The goal is a crystal with an elastic constant C11 of 221.76 GPa. A deviation of up to 7.00 GPa is accepted. There are 11 crystals that contain oxygen to choose from. We calculate them one by one with SevenNet-l3i5 in SevenNet.

Earlier calculations provide the formation energy for each candidate, as listed in the table.

| candidate | structure | formation energy (eV/atom) |
|---|---|---|
| Sc2TiAlO6 | P4/mmm | -2.74 |
| LuGa3O6 | R3 | -2.25 |
| Zn2Ga2O5 | P6_3/mmc | -1.63 |
| MgCd4O5 | P6_3mc | -1.30 |
| ZrGeO4 | P-42_1m | -2.37 |
| ZrNbO4 | R-3m | -2.74 |
| TaNbAg2O6 | R-3 | -1.87 |
| Zn2GePbO6 | R3 | -1.25 |
| Zn2Al2O5 | P6_3/mmc | -2.24 |
| KLaTa2O6 | P4/mmm | -2.78 |
| TiPbSeO2 | P4mm | -1.78 |

For crystals that contain oxygen, a higher formation energy mostly goes with a lower elastic constant C11. The search uses this trend to pick candidates. The search begins with TaNbAg2O6, which gives an elastic constant C11 of 254.91 GPa. This lies above the target. We therefore try Zn2Ga2O5, whose formation energy is higher, at -1.63 eV/atom. Its result is 222.38 GPa. This is the crystal that was looked for. The search took two runs.